# Pressure needed for a given lattice parameter c in PbTiO3 (P4mm)

At what pressure is the lattice parameter c of PbTiO3 (P4mm) equal to 3.9521 Å, within 0.0100 Å? PBEsol calculations in Quantum ESPRESSO give the answer. The search is limited to 0, 4, 8 and 12 GPa, as runs at other settings are not possible.

At 0 GPa the result is 4.1787 Å. So far the result is too high. Because pressure usually shortens the lattice parameters, the search moves to 4 GPa, which gives 3.9884 Å. The last step went the right way but not far enough. At 8 GPa, further on, the result is 3.9197 Å. Between 4 GPa and 8 GPa the result crosses 3.9521 Å, yet neither setting lands within the tolerance. No setting in between is available. The nearest result is 3.9197 Å, from 8 GPa. Interpolating linearly gives about 6.1 GPa.

All runs described above are collected here in the order of execution.

| pressure (GPa) | c (Å) |
|---|---|
| 0 | 4.1787 |
| 4 | 3.9884 |
| 8 | 3.9197 |